**Looking among crystals that contain zirconium for one with the wanted longitudinal speed of sound**

Among 10 crystals that contain zirconium, I looked for one with a longitudinal speed of sound of 6.652 km/s to within 0.070 km/s. The calculations were done with MACE-MPA-0+D3(BJ) in MACE, one candidate at a time. The table below gives the known mean atomic mass of each candidate.

```
candidate                  mean atomic mass (u)
ZrGe2SnO6 (R3m)                              45
CaZrO3 (R-3)                                 36
ZrCdAu6S6 (R3)                              113
ZrGeO4 (P-42_1m)                             38
ZrSiTe (P4/nmm)                              82
ZrHfSN2 (Cm)                                 66
Ce3ZrO8 (C2/m)                               53
SrZrO3 (cubic perovskite)                    45
BaCaZr2O6 (Fm-3m)                            46
Sr2ZrHfO6 (P4/m)                             54
```

In earlier results for crystals that contain zirconium, the ones with a higher mean atomic mass were mostly the ones whose longitudinal speed of sound was lower, and that guided the order of the search.

The first candidate was ZrGe2SnO6, with a longitudinal speed of sound of 5.543 km/s. The value is too low, so the next choice was CaZrO3, whose mean atomic mass is lower at 36 u. It came out at 6.687 km/s. That matches the target of 6.652 km/s within the tolerance, so this is the crystal I was looking for. It took two runs to find it.